I looked for the biaxial strain in the (0001) plane at which the mean nearest-neighbour distance of KPd2O3 (R-3m) hits 2.1639 Å (tolerance 0.0004 Å), using PBE in GPAW 26.7.0. Runs are only available at -1, -0.5, 0, +0.5 and +1 %.

The first run, at 0 %, gives 2.1631 Å.

Since stretching a crystal usually moves its atoms apart and the value so far is too low, +0.5 % is the next setting to try. It gives 2.1652 Å.

The target of 2.1639 Å lies between the results for 0 % and +0.5 %, which are adjacent settings, yet neither is within the tolerance. 0 % comes closest at 2.1631 Å. Linear interpolation puts the crossing near +0.19 %.